The aim is to find which of 12 crystals that contain oxygen has a minimum direct gap of 1.251 eV, within 0.200 eV. The minimum direct gap is calculated for one candidate at a time with mBJ in VASP. The geometries were taken from earlier relaxations with r2SCAN.

The table lists the mean atomic mass of the candidates, which is already available.

| candidate | mean atomic mass (u) |
|---|---|
| Sc2Si2O7 (Fd-3m) | 23.46 |
| Al2SiO5 (Pnma) | 20.26 |
| Sc2Cd3SnO8 (Cm) | 48.13 |
| Ba2ScNbO6 (P4/mmm) | 50.85 |
| Ti2GeO6 (C222) | 29.37 |
| ZrSiO4 (P2) | 30.55 |
| CaMgO2 (Pmmn) | 24.10 |
| ZrTiPb2O6 (P4/mmm) | 64.95 |
| HfTiGe2O8 (I-4) | 41.63 |
| Al4AgAu3O8 (Imm2) | 58.42 |
| LaYV2O8 (I-4) | 38.14 |
| ZrHf3O8 (P1) | 62.89 |

The choice was guided by earlier results for crystals that contain oxygen, in which a higher mean atomic mass mostly comes with a smaller minimum direct gap.

1. The search begins with LaYV2O8, which gives 3.645 eV.
2. The value exceeds the target. Next is Al4AgAu3O8, whose mean atomic mass is higher, at 58.42 u. The result is 1.180 eV.

The search ends here, as this crystal fits the target. In total, two runs were made.